Which of 11 crystals of space group P6_3mc has a shear modulus of 22.48 GPa, within 0.30 GPa? Candidates are calculated one by one, using r2SCAN in GPAW 26.7.0. Previous calculations provide the mean nearest-neighbour distance for each candidate, as follows.

| candidate | mean nearest-neighbour distance (Å) |
|---|---|
| KSnAs | 2.92 |
| ZnHgS2 | 2.39 |
| KSnP | 2.83 |
| HgZnTe2 | 2.69 |
| SnC | 2.18 |
| ZnHgSe2 | 2.51 |
| KSnSb | 3.12 |
| NaSnSb | 3.03 |
| NaSnP | 2.72 |
| HgS | 2.57 |
| HgCdTe2 | 2.84 |

Among crystals of space group P6_3mc, a larger mean nearest-neighbour distance has generally gone with a lower shear modulus in earlier results, and the search is steered accordingly.

The first calculation, for HgS, yields 14.07 GPa. The value falls short of the target. We therefore moved to ZnHgSe2, whose mean nearest-neighbour distance is smaller at 2.51 Å, and obtained 19.47 GPa. From the last two results, a linear estimate puts the target at a mean nearest-neighbour distance of roughly 2.48 Å. Among those left, ZnHgS2 is nearest with 2.39 Å. It yielded 22.65 GPa. That identifies the crystal sought. The search is complete after three runs.